At which pressure does the volume per atom of Mo (bcc) come to 15.42 Å³, within 0.02 Å³? Calculations with r2SCAN in VASP 6.6.1 are used to answer this. Only the settings 0, 2.5, 5 and 7.5 GPa were available for the runs.

The first run, at 2.5 GPa, gives 15.55 Å³. So far the result is too high, and because pressure lowers the volume per atom, the search moves to 7.5 GPa. There the calculation gives 15.28 Å³.

From a linear estimate through the last two runs, the target lies near 4.9 GPa, so the next run is at 5 GPa, the closest setting available. It gives 15.41 Å³. This is within the tolerance, and the search ends after three runs.